One candidate at a time, PET-OMAD-S calculations in UPET 0.3.1 are used to find which of 12 crystals of space group P6_3/mmc reaches a bulk modulus of 185.67 GPa, to within 10.00 GPa. Earlier calculations give the mean nearest-neighbour distance of all candidates. They are collected in the following table.

```
candidate  mean nearest-neighbour distance (Å)
NbMoN2                                   2.162
Ti3SiB2                                  2.278
InCuO2                                   1.912
SrAgP                                    2.758
OsB2                                     1.970
Li3N                                     2.040
YAuO2                                    2.068
Li3As                                    2.532
GaInSe3                                  2.586
GaInO3                                   1.993
Li3P                                     2.458
Li3Sb                                    2.679
```

Earlier results for crystals of space group P6_3/mmc show that those with a larger mean nearest-neighbour distance mostly have a lower bulk modulus. This trend, which holds for crystals of space group P6_3/mmc, was used to guide the choice.

1. Li3P is calculated first: 39.79 GPa.
2. Since the result is too low, GaInO3 follows, its mean nearest-neighbour distance being smaller at 1.993 Å. It gives 178.70 GPa.

With this result the search ends, since this crystal is the one being looked for.